This section searches 11 crystals that contain gallium for one with an elastic constant C11 of 106.7 GPa within 7.0 GPa. Each candidate's elastic constant C11 is calculated in turn with SevenNet-l3i5, using SevenNet.

The candidates and their volume per atom, as obtained in earlier calculations, are tabulated below.

| candidate | volume per atom (Å³) |
|---|---|
| AlGaIn2Se6 (R3) | 24.22 |
| YAl2GaO6 (R3) | 10.38 |
| Ga5SbAs3P (R3m) | 24.19 |
| AlGaSbP (R3m) | 25.38 |
| Ga2SbAs (P3m1) | 26.67 |
| AlGaInSb3 (P3m1) | 32.27 |
| SrGa2Ge2O8 (P-3) | 15.76 |
| GaIn5N6 (R3) | 15.30 |
| MgScGa3CdO8 (R3m) | 11.77 |
| AlGaCo (half-Heusler) | 15.18 |
| Al4GaAs5 (R3m) | 23.65 |

The choice is guided by earlier results for crystals that contain gallium, in which a larger volume per atom usually accompanies a lower elastic constant C11. First to be calculated is AlGaCo, with an elastic constant C11 of 136.9 GPa. Since the result is above the target, GaIn5N6 is chosen next for its larger volume per atom of 15.30 Å³. Its result is 210.1 GPa. GaIn5N6 does not follow the expected trend: its result is further from the target. The volume per atom alone is therefore not a reliable guide, and the search carries on. With the value above the target, a candidate with a larger volume per atom is needed, and AlGaIn2Se6 (24.22 Å³) gives 88.3 GPa. A straight line through the two most recent results gives an estimated volume per atom of 22.87 Å³ for the target. Al4GaAs5, whose volume per atom of 23.65 Å³ is the nearest available, gives 109.8 GPa. The result is within tolerance of the target, which identifies this as the crystal sought.